# Searching crystals of four elements for a target mean nearest-neighbour distance

There are 10 crystals of four elements to choose from. We want one with a mean nearest-neighbour distance of 2.357 Å, give or take 0.030 Å. Each candidate is calculated in turn with PET-OMAD-S in UPET. Here are the candidates with their mean atomic mass, which is already known.

| candidate | mean atomic mass (u) |
|---|---|
| Mg2Zn3Te3Se2 (R3m) | 78.5 |
| Sr3Ca3V4O14 (Cmmm) | 33.8 |
| Sc2Al3InN6 (Amm2) | 30.8 |
| LuY3Ni4Sb4 (P-43m) | 97.0 |
| Ga2Tl2Te3Se (Pma2) | 126.2 |
| NaGaSnS4 (I-4) | 48.5 |
| ZnAu2SnSe4 (Aem2) | 111.7 |
| Cu2HgSnSe4 (I-42m) | 95.3 |
| K10Au2As3P (P3m1) | 65.0 |
| Si2GeCO8 (P3) | 22.4 |

Earlier results for crystals of four elements show a pattern. Those with a higher mean atomic mass mostly have a larger mean nearest-neighbour distance. This guides the choice of the next candidate.

The first candidate is Cu2HgSnSe4. Its mean nearest-neighbour distance comes out at 2.448 Å. To bring the value down, we need a lower mean atomic mass. Mg2Zn3Te3Se2 has 78.5 u and gives 2.591 Å. The rule of thumb fails for Mg2Zn3Te3Se2. Its result lies further off. Clearly the mean atomic mass is not the only factor, so the search goes on. To bring the value down, we need a lower mean atomic mass. K10Au2As3P has 65.0 u and gives 2.958 Å. This goes the wrong way. K10Au2As3P did not follow the trend, which shows that the mean atomic mass alone does not decide. We continue. To bring the value down, we need a lower mean atomic mass. Si2GeCO8 has 22.4 u and gives 1.525 Å. Fitting a straight line to the last two results gives a mean atomic mass of about 47.1 u. So NaGaSnS4 is next, at 48.5 u. Its result is 2.371 Å. This crystal is the one that was sought, and the search stops.